Calculations with vdW-DF-cx in SIESTA 5.4.2 are used to find out at which pressure the mean nearest-neighbour distance of TaS2 (R-3m) equals 2.452 Å, to within 0.001 Å. Calculations are possible at 0, 2, 4 and 6 GPa. Settings in between these values are not covered.

At 0 GPa, the first calculation gives 2.467 Å.

So far the value is too high. It is known that pressure usually brings the atoms closer together, and this points to 2 GPa as the next setting. The run there returns 2.459 Å.

A linear estimate from the last two results places the target near 3.8 GPa. The next run is therefore at 4 GPa, the closest setting available, and it gives 2.452 Å.

This result is within the tolerance, so the search ends here.